## Crystals of space group P4/mmm: selection of a candidate by elastic constant C11

Which of 12 crystals of space group P4/mmm has an elastic constant C11 of 216 GPa, to within 10 GPa? To answer this, candidates are calculated one after another with revPBE in SIESTA 5.4.2. The candidates and their mean nearest-neighbour distance, as known from earlier calculations, are given in the table below.

```
candidate	mean nearest-neighbour distance (Å)
Al2Pt	2.6029
Al2Ir	2.5729
ReWO6	1.8931
TiNbC2	2.2113
NbSF2	2.1372
TiTaC2	2.2111
Al2Ru	2.5641
Ba2TiPbO6	2.2219
ScInN2	2.3192
ZrTiC2	2.2764
ZrHfN2	2.2967
CrWO6	1.8543
```

Earlier results for crystals of space group P4/mmm show that those with a larger mean nearest-neighbour distance mostly have a lower elastic constant C11. This guides the choice of candidates.

1. The search begins with Al2Ir, which gives 284 GPa.
2. As the result exceeds the target, the next candidate should have a larger mean nearest-neighbour distance. Al2Pt, at 2.6029 Å, is chosen and yields 217 GPa.

This crystal therefore meets the target of 216 GPa, and the search concludes after two runs.